Searching crystals that contain beryllium for a target maximum zone-centre phonon frequency without LO shift

In this example we search 17 crystals that contain beryllium for a maximum zone-centre phonon frequency without LO shift of 603 cm⁻¹, allowing 8 cm⁻¹, and we calculate the maximum zone-centre phonon frequency without LO shift of one candidate at a time with PET-OMat-S in UPET.

Before starting, we list the bulk modulus of each candidate, which is known from earlier calculations.

| candidate | bulk modulus (GPa) |
|---|---|
| BeCd4Te4Se (R3m) | 39.1 |
| BeHg3O4 (I-42m) | 101.1 |
| BeCdSeS (R3m) | 56.9 |
| Be2HgTe2S (P3m1) | 48.7 |
| Be3HgSeS3 (P3m1) | 71.5 |
| Be4HgTe5 (I-4) | 51.3 |
| Be2AlGaIr4 (R-3m) | 235.9 |
| MgBe3Se2S2 (R3m) | 68.5 |
| BeCd2Te3 (P3m1) | 38.9 |
| Mg2BeCd2HgSe6 (Pm) | 47.0 |
| Zn2BeSeS2 (P3m1) | 68.7 |
| BeGeAsP (R3m) | 71.9 |
| BeCd2Te2Se (I-4m2) | 44.2 |
| BeMoO4 (F-43m) | 78.2 |
| ZnBeTeS (Cm) | 60.0 |
| BeCd5Te4Se2 (P3m1) | 39.5 |
| ZnBe3Se3S (R3m) | 72.4 |

Within crystals that contain beryllium, earlier results show that a higher maximum zone-centre phonon frequency without LO shift is mostly found together with a higher bulk modulus, and we let this guide the choice.

The search opens with BeCdSeS, whose calculated maximum zone-centre phonon frequency without LO shift is 511 cm⁻¹.

Since the value is too low, the search turns to a higher bulk modulus, choosing BeMoO4 (78.2 GPa). It gives 987 cm⁻¹.

By a linear estimate from the last two results, the target should lie at a bulk modulus of about 61.0 GPa. The candidate left that comes nearest is ZnBeTeS, with 60.0 GPa, and its result is 520 cm⁻¹.

The straight line through the two most recent results reaches the target at a bulk modulus of about 63.2 GPa. Choosing the nearest remaining crystal, MgBe3Se2S2 with 68.5 GPa, we find 604 cm⁻¹.

That falls within the tolerance, so the search ends here with this crystal after four runs.